The question is which biaxial strain in the (0001) plane brings the band gap of GaBP2 (P3m1) to 0.369 eV, within 0.010 eV. Calculations with LDA in FLEUR answer it. Structure relaxation used a different method: PBEsol. The set of possible settings is limited to 0, +1.2, +2.4 and +3.6 %.

Starting at 0 % yields 0.241 eV. The first setting lay at the edge of the range. The resulting value was too low. The search could only continue in one direction. It continued with +2.4 %. The value there is 0.464 eV. The linear estimate from the last two runs is about +1.4 %. The closest setting on offer is +1.2 %. The result is 0.363 eV. The value falls inside the tolerance. The search took three runs in all.